The target is a formation energy of −2.6012 eV/atom, within 0.1000 eV/atom, among 13 crystals that contain titanium. Calculations with MACE-MPA-0 in MACE were done for one candidate at a time. The table below lists the mean nearest-neighbour distance of each candidate, taken from earlier calculations.

| candidate | mean nearest-neighbour distance (Å) |
|---|---|
| Ti3V3Si2Ge (P-62m) | 2.5228 |
| TiTaAl2 (C2/m) | 2.7952 |
| ZrTiPb2O6 (P4/mmm) | 2.1774 |
| ZrTiGe2O6 (I4mm) | 1.9704 |
| SrTi2PbO6 (P4mm) | 2.0428 |
| Sr3TiNb2O9 (P-3m1) | 2.1724 |
| ZrTi3NbN5 (I4mm) | 2.1056 |
| Ti3Cu2P6TeO24 (R3) | 1.6304 |
| SrCaHfTiO6 (F-43m) | 2.1460 |
| Ti4O (Pm-3m) | 2.2231 |
| CaMgTi2O6 (I-42m) | 2.0303 |
| LaSc2TiO6 (R32) | 2.0259 |
| Ti4FeCuIr2 (R-3m) | 2.6346 |

The choice of candidates was guided by earlier results for crystals that contain titanium, in which a larger mean nearest-neighbour distance is mostly accompanied by a higher formation energy.

1. For the first candidate, SrCaHfTiO6, the formation energy is −3.3585 eV/atom.
2. Since the result is too low, I moved to Ti4O, whose mean nearest-neighbour distance is larger at 2.2231 Å, and this gives −1.1177 eV/atom.
3. Based on a straight line through the last two results, the mean nearest-neighbour distance needed is about 2.1721 Å. The closest remaining candidate is Sr3TiNb2O9 (2.1724 Å), giving −3.0468 eV/atom.
4. As this is too low, a crystal with a larger mean nearest-neighbour distance was needed, and ZrTiPb2O6, at 2.1774 Å, gives −2.4748 eV/atom.

The search therefore ended without a match. On the basis of the results so far and the rule guiding the search, the crystal being sought should have a mean nearest-neighbour distance between 2.1724 Å and 2.1774 Å, yet none of the untried candidates falls within that range. The closest result was that of ZrTiPb2O6, at −2.4748 eV/atom.